## Which of the crystals of space group I4_1/amd has the wanted volume per atom

The question is which of 10 crystals of space group I4_1/amd has a volume per atom of 18.2 Å³, within 0.4 Å³. We calculate the volume per atom one candidate at a time, with LDA in VASP. The following table shows the mean atomic mass, which is known for every candidate.

```
candidate  mean atomic mass (u)
Pt                          195
HfSiO4                       45
Ge                           73
As2Te                        92
Pd                          106
YVO4                         34
PtS2                         86
PbO2                         80
Ti                           48
Mn                           55
```

Earlier results for crystals of space group I4_1/amd show that those with a higher mean atomic mass mostly have a larger volume per atom, and this guides the choice.

First we calculate Ti and obtain 16.0 Å³. That is too low, so we turn to a crystal with a higher mean atomic mass: Ge, whose mean atomic mass is 73 u. It gives 17.9 Å³. With this crystal the target of 18.2 Å³ is met, and the search ends after two runs.